## Which biaxial strain in the plane normal to [001] brings the pressure of Ru (hcp) to its target value

The question for this part of the work was at what biaxial strain in the plane normal to [001] the pressure of Ru (hcp) comes to 11.7 GPa, within 1.0 GPa. We answered it with LDA calculations in the unnamed plane-wave code. The set of settings we were able to run comprises -2, -1.5, -1, -0.5, +1, +1.5, +2 and +2.5 % and nothing else.

We began at +1 % and obtained -4.8 GPa.

The value obtained so far was too low, and since stretching a crystal lowers the pressure in it, the search moved to -1.5 %, which gave 8.3 GPa.

A linear estimate from the latest two points places the target at roughly -2.15 %, and the run at the nearest setting, -2 %, returned 11.5 GPa.

That is close enough to the target of 11.7 GPa, and no further runs were needed.